This study searches 14 crystals that contain carbon for a density of 6.0 g/cm³ within 0.4 g/cm³. Each candidate is evaluated in turn with PET-OMAD-S as implemented in UPET 0.3.1. The table below lists the previously known mean atomic mass of each candidate.

| candidate | mean atomic mass (u) |
|---|---|
| ZrHfC2 (P4/mmm) | 73.43 |
| Mg2HgC3N6 (C2/m) | 30.77 |
| Ta2RuCN2 (Pm) | 83.83 |
| Ti6CN5 (C2/m) | 30.77 |
| SiSnC2 (Pmm2) | 42.70 |
| HfMoAsC (P3m1) | 90.34 |
| HfTaNb2C4 (I-4m2) | 74.16 |
| TaWPC (P3m1) | 101.94 |
| HfTa2W2C5 (C2/m) | 96.81 |
| HfTa2C3 (P-3m1) | 96.07 |
| TiTa3C4 (I4/mmm) | 79.85 |
| Ta6CN5 (P2/m) | 97.31 |
| Si2GeSnC2 (I-4m2) | 45.26 |
| HfTi3C4 (Pm-3m) | 46.27 |

Previous results for crystals that contain carbon reveal a positive correlation: those with a higher mean atomic mass mostly exhibit a higher density. This informs the order of evaluation. SiSnC2 is calculated first and gives 4.6 g/cm³. As this falls short of the target, a crystal with a higher mean atomic mass is chosen next: HfTi3C4, with 46.27 u, which gives 7.3 g/cm³. Since the result lies above the target, the next candidate should have a lower mean atomic mass. The choice is Si2GeSnC2 (45.26 u), giving 4.9 g/cm³. The search concludes without identifying a suitable crystal. The data gathered so far, together with the search criterion, place the required mean atomic mass in the range 45.26 u to 46.27 u, yet no candidate still awaiting calculation lies in this range. The nearest value, 4.9 g/cm³, belongs to Si2GeSnC2.